Locating a crystal with a specified formation energy among crystals of space group F-43m

The aim is to find, among 15 crystals of space group F-43m, one with a formation energy of -2.1519 eV/atom within 0.1000 eV/atom. Candidates are calculated one by one using PBE in Quantum ESPRESSO 7.5. The mean atomic mass of each candidate is already known and is listed below.

```
candidate   mean atomic mass (u)
CaZn5                         61
CoNiRh4S8                     56
BaSrHfRuO6                    60
CsRbW4O12                     64
SrCaZrTiO6                    36
AlNiCuRu                      63
GaW4S8                        82
SrCaHfAlO6                    43
BaCaYTaO6                     54
GaNiCuAg                      75
Cu2AgSn                       88
BaHfMoO6                      56
AlCoNiRu                      61
KNaGeF6                       28
CuRu2P2I2                     83
```

In earlier results for crystals of space group F-43m, crystals whose mean atomic mass is higher mostly have a formation energy that is higher as well. This trend steers the search.

The search starts with KNaGeF6. Its formation energy comes out at -2.7038 eV/atom. Since the value is too low, SrCaZrTiO6 is tried next because of its higher mean atomic mass of 36 u. Its result is -3.1353 eV/atom. This goes against expectation: SrCaZrTiO6 brings the value further from the target, so factors other than the mean atomic mass play a part. The search proceeds. As the value falls short of the target, a crystal with a higher mean atomic mass is chosen next. This is SrCaHfAlO6, at 43 u, and the result is -2.9133 eV/atom. A linear estimate from the last two results suggests a mean atomic mass of roughly 67 u. The nearest remaining candidate is CsRbW4O12, at 64 u, which yields -2.1380 eV/atom. The value is close enough to -2.1519 eV/atom, so this is the crystal required.